At what biaxial strain in the (0001) plane does the minimum direct gap of MgGeN2 (R-3m) come to 2.89 eV within 0.03 eV? I determined this with PBE calculations in VASP. The crystal structures were relaxed beforehand with PBEsol, not with the method used here. The available runs cover -2, -1, 0, +1 and +2 % and nothing in between.

At -1 % the result is 3.03 eV. The value is too high. With a single run I cannot tell the direction, so I make a second run at +1 %, which gives 2.80 eV. A linear estimate gives about +0.2 %. The nearest available setting is 0 %, and there the value is 2.91 eV. That meets the target: at 0 % the value is 2.91 eV, reached after three runs.